### A target formation energy among crystals that contain fluorine

The question is which of 9 crystals that contain fluorine reaches a formation energy of -2.402 eV/atom, with a tolerance of 0.070 eV/atom. WC calculations in Quantum ESPRESSO 7.5 test one candidate at a time. From earlier calculations, the mean nearest-neighbour distance of every candidate is already known.

| candidate | structure | mean nearest-neighbour distance (Å) |
|---|---|---|
| LaScF6 | P-3m1 | 2.2048 |
| K2GaAgF6 | Fm-3m | 2.1746 |
| Nb4TlO5F | P4/mmm | 2.1688 |
| LuScF6 | P-3m1 | 2.1195 |
| KNb4O5F | P4/mmm | 2.1638 |
| Cs2KAgF6 | Fm-3m | 2.3611 |
| Cs2RbAgF6 | Fm-3m | 2.3831 |
| NaAgBrF | R3m | 2.5320 |
| Cs2NaAgF6 | Fm-3m | 2.3244 |

Among crystals that contain fluorine, a larger mean nearest-neighbour distance mostly goes with a higher formation energy, according to earlier results. The choice of candidate follows this.

1. First up is Nb4TlO5F, with a result of -2.191 eV/atom.
2. Since the value is too high, LuScF6 follows, with its smaller mean nearest-neighbour distance of 2.1195 Å. The result is -4.036 eV/atom.
3. A linear estimate puts the target near a mean nearest-neighbour distance of 2.1632 Å, so KNb4O5F, the nearest remaining at 2.1638 Å, comes next. The result is -2.400 eV/atom.

Its result matches the target of -2.402 eV/atom within the tolerance, and the search stops after three runs.